The minimum optical phonon frequency across crystals of two elements and the search for a chosen value

Calculations with LDA in CP2K 2026.2 are used to search 8 crystals of two elements for one whose minimum optical phonon frequency comes to 39 cm⁻¹, allowing a deviation of 3 cm⁻¹, with one candidate calculated at a time.

For each of the candidates, the bulk modulus is known from previous calculations, as summarised in the table that follows.

\begin{tabular}{lrr}
\hline
candidate & structure & bulk modulus (GPa) \\
\hline
Si7Ge & Pmm2 & 94.19 \\
InBr & Cmcm & 27.15 \\
RbC8 & P6/mmm & 107.50 \\
Cd2Ge & antifluorite & 61.91 \\
InSe & R3m & 29.44 \\
Ge3C & P-4m2 & 115.19 \\
Ge3Pb & P3m1 & 57.05 \\
CoGe2 & fluorite & 144.37 \\
\hline
\end{tabular}

The choice of candidates is guided by earlier results for crystals of two elements, in which the minimum optical phonon frequency is mostly higher where the bulk modulus is higher. The first candidate is Cd2Ge, and its minimum optical phonon frequency is calculated to be 101 cm⁻¹. The result lies above the target, so the next candidate should have a lower bulk modulus. This is InBr, whose bulk modulus is 27.15 GPa, and it yields 25 cm⁻¹. Drawing a straight line through the two most recent results places the target near a bulk modulus of 33.55 GPa, so InSe, the closest of those left at 29.44 GPa, is calculated next and yields 39 cm⁻¹. With this result, the crystal in question is identified as the one that was sought, after three runs in total.